**The minimum direct gap of Al2O3 (R-3c) as a function of strain along [0001] under uniaxial stress**

At which strain along [0001] under uniaxial stress does Al2O3 (R-3c) reach a minimum direct gap of 5.37 eV, within 0.03 eV? We answer this with PBE calculations in VASP. Runs can only be done at 0, +1.5, +3 and +4.5 %.

At 0 %, the first result is 5.85 eV. Starting from an extreme setting left just one direction open once the first value proved too high. Next in line is +3 %, which yields 5.55 eV.

From a straight line through the two latest results, the target should lie near +4.8 %. The closest setting, +4.5 %, gives 5.35 eV. That is close enough to the target of 5.37 eV, and the search stops here.